We searched 12 crystals that contain palladium for one with a maximum atomic spin moment of 2.6 μB, within 0.1 μB, computing the maximum atomic spin moment of each candidate in turn with PBEsol in the unnamed plane-wave code. For each candidate the density of states near the Fermi level is already known from earlier calculations:

<table>
<tr><th>candidate</th><th>DOS within 0.2 eV of the Fermi level (states/eV per atom)</th></tr>
<tr><td>Ni7Pd (C2/m)</td><td>1.61</td></tr>
<tr><td>Fe2CoPd2 (I4mm)</td><td>0.80</td></tr>
<tr><td>Fe3CoNiPd (Cm)</td><td>0.84</td></tr>
<tr><td>LiMnPd2 (Heusler)</td><td>0.29</td></tr>
<tr><td>Ni4PdPt2 (R3m)</td><td>1.60</td></tr>
<tr><td>Fe3Pd (Cu3Au type)</td><td>1.09</td></tr>
<tr><td>Mn2Ni3Pd3 (P4mm)</td><td>0.99</td></tr>
<tr><td>Ni4Pd (R-3m)</td><td>1.63</td></tr>
<tr><td>CoNi2Pd (C2/m)</td><td>1.19</td></tr>
<tr><td>Ni3Pd (Fm-3m)</td><td>1.62</td></tr>
<tr><td>NiPd (C2/m)</td><td>1.52</td></tr>
<tr><td>NiPd3 (Cu3Au type)</td><td>1.76</td></tr>
</table>

The choice is guided by earlier results for crystals that contain palladium, in which a higher density of states near the Fermi level mostly came with a smaller maximum atomic spin moment.

We started with Mn2Ni3Pd3, which gives 3.5 μB.

The result exceeds the target, so the next choice was NiPd, with its higher density of states near the Fermi level of 1.52 states/eV per atom. It gives 0.8 μB.

A straight line through the last two results puts the target at a density of states near the Fermi level of about 1.17 states/eV per atom. Of the remaining candidates, CoNi2Pd (1.19 states/eV per atom) comes nearest, and it gives 1.8 μB.

This is too low, so we turned to a crystal with a lower density of states near the Fermi level: Fe3Pd, whose density of states near the Fermi level is 1.09 states/eV per atom, gives 2.7 μB.

This is within the tolerance, so the crystal sought has been found after four runs.